The question is which of 10 films with (001) faces that contain tellurium has an electron affinity of 3.8 eV, within 0.1 eV. The electron affinity is calculated for one candidate at a time with PBEsol in GPAW. The following table gives, for each candidate, the mean nearest-neighbour distance taken from earlier calculations.

| candidate | crystal structure | film | mean nearest-neighbour distance (Å) |
|---|---|---|---|
| Os3Te2Se4(001) | – | 9 Å, Te at the surface | 2.419 |
| SnTe2(001) | Pa-3 | 7.5 Å | 2.799 |
| TeO2(001) | P4_32_12 | 5.6 Å | 1.891 |
| TaAlTeO3(001) | – | 10 Å, Te at the surface | 2.017 |
| Te11Se(001) | C2 | 5.9 Å | 2.920 |
| PbTe(001) | rock salt | 9.7 Å | 3.124 |
| GeTe(001) | rock salt | 4.3 Å | 2.755 |
| RbHfAgTe3(001) | P2_1/m | 10.0 Å | 2.907 |
| HfTiTeO3(001) | – | 7 Å, Te at the surface | 2.079 |
| KNaTe(001) | Pnma | 9.2 Å | 3.135 |

In earlier results for films with (001) faces that contain tellurium, the mean nearest-neighbour distances and electron affinities mostly move in opposite directions: a larger mean nearest-neighbour distance goes with a smaller electron affinity. The search draws on this.

Beginning with HfTiTeO3(001), the calculation yields an electron affinity of 4.7 eV. Because the result lies above the target, the choice falls on a crystal with a larger mean nearest-neighbour distance, namely Os3Te2Se4(001) (2.419 Å). The calculated value is 4.4 eV. A linear estimate through the last two points indicates a mean nearest-neighbour distance of about 3.099 Å for the target. The remaining candidate nearest to this is PbTe(001), at 3.124 Å, which gives 3.8 eV. This crystal is therefore the one sought, and the search ends here.